Which of the crystals that contain tantalum has the wanted volume per atom?

Exercise: which of 15 crystals that contain tantalum has a volume per atom of 12.847 Å³, within 0.200 Å³? The volume per atom is calculated with r2SCAN in the unnamed code, one candidate at a time.

For every candidate we already know the mean atomic mass. The table gives it.

<table>
<tr><th>candidate</th><th>structure</th><th>mean atomic mass (u)</th></tr>
<tr><td>Zr2Hf2TaNbN6</td><td>Amm2</td><td>74.78</td></tr>
<tr><td>K2TaNbO6</td><td>Imm2</td><td>44.80</td></tr>
<tr><td>TaV2</td><td>cubic Laves</td><td>94.28</td></tr>
<tr><td>K2TaNbO6</td><td>Pm</td><td>44.80</td></tr>
<tr><td>TaW3</td><td>P4_2/mmc</td><td>183.12</td></tr>
<tr><td>KNaTa2O6</td><td>P4/mmm</td><td>52.00</td></tr>
<tr><td>NaTa3Zn2O10</td><td>P4/mmm</td><td>53.54</td></tr>
<tr><td>TaSn2BiO6</td><td>Amm2</td><td>72.33</td></tr>
<tr><td>Ti3TaSi8</td><td>Cm</td><td>45.77</td></tr>
<tr><td>TiTa</td><td>Cmmm</td><td>114.41</td></tr>
<tr><td>TaNbP2O8</td><td>Immm</td><td>38.65</td></tr>
<tr><td>TaNbW2</td><td>Cmm2</td><td>160.38</td></tr>
<tr><td>TiTa3Al2C2</td><td>P3m1</td><td>83.59</td></tr>
<tr><td>TaSn2BiO6</td><td>P4/mmm</td><td>72.33</td></tr>
<tr><td>TiTaVAl5</td><td>P4/mmm</td><td>51.83</td></tr>
</table>

To choose, we look at earlier results for crystals that contain tantalum. There, a larger volume per atom mostly goes with a higher mean atomic mass. The search begins with TaSn2BiO6 (Amm2), which gives 16.424 Å³. The value is above the target. The next candidate should have a lower mean atomic mass. We take TaNbP2O8, whose mean atomic mass is 38.65 u. The result is 9.478 Å³. Draw a straight line through the last two points. It meets the target near a mean atomic mass of 54.99 u. The closest remaining candidate is NaTa3Zn2O10 (53.54 u). The result is 13.863 Å³. A linear estimate from the last two results gives a mean atomic mass of about 50.09 u. Among the crystals left, TiTaVAl5 is nearest, at 51.83 u. There we get 15.477 Å³. For TiTaVAl5 the value moved the wrong way. The rule of thumb fails here. The mean atomic mass alone does not decide the result. We continue. We are too high. A crystal with a lower mean atomic mass should help. K2TaNbO6 (Imm2) has 44.80 u and gives 12.845 Å³. The search ends here, since this crystal is the one we looked for.